For NaCl (rock salt), the aim is a linear thermal expansion coefficient at 300 K of 21.53 ×10⁻⁶/K, within 1.00 ×10⁻⁶/K, by adjusting the pressure. Each run is calculated with PBEsol in Quantum ESPRESSO 7.5. Calculations are available only at 0, 2, 4 and 6 GPa.

A first calculation at 0 GPa gives 38.09 ×10⁻⁶/K.

The value from the first run, made at an extreme setting, exceeds the target. With the search thus confined to one side, 2 GPa follows and gives 27.66 ×10⁻⁶/K.

By a linear estimate from the last two runs, the target lies at about 3.2 GPa. The nearest setting, 4 GPa, yields 21.98 ×10⁻⁶/K.

This falls within the tolerance, which concludes the search.